For Cd6SeS5 (Cm), I'm looking for the share of S replaced by Te that gives a mean nearest-neighbour distance of 2.561 Å ± 0.010 Å, using PBEsol in VASP. For this check, the available settings are 0, 20, 60, 80 and 100 %, so the answer has to come from one of those.

First run at 0 %: 2.532 Å. The value from the first run is too low, and that run used the end setting of the range. So the only settings worth trying are on the opposite side. With 20 % the result is 2.561 Å. That is within the tolerance, so the search stops here.